Matching a target formation energy across crystals of space group P2_1/m

The goal is a formation energy of -1.4440 eV/atom, within 0.1000 eV/atom, among 10 crystals of space group P2_1/m. We calculate candidates one by one with PBE in Quantum ESPRESSO.

We start from the mean nearest-neighbour distance of each candidate, which earlier calculations provide. These values appear in the table below.

```
candidate  mean nearest-neighbour distance (Å)
ZrSi2N4                                 1.7905
PtIrSi2                                 2.4209
ZrHfTaN3                                2.2267
Y2O3                                    2.2621
VMoGe4                                  2.5869
HfTiB2                                  2.1406
HfVO4                                   1.8582
Sn3S2                                   2.7031
MgGeO2                                  1.9402
MoSiGe                                  2.5506
```

The choice of candidates follows earlier results for crystals of space group P2_1/m, in which those with a larger mean nearest-neighbour distance mostly show a higher formation energy.

For MoSiGe, the first candidate, we get -0.3074 eV/atom.

Too high, so we pick ZrHfTaN3, with a smaller mean nearest-neighbour distance of 2.2267 Å, and get -1.4701 eV/atom.

That makes this crystal the one we want, and we stop here.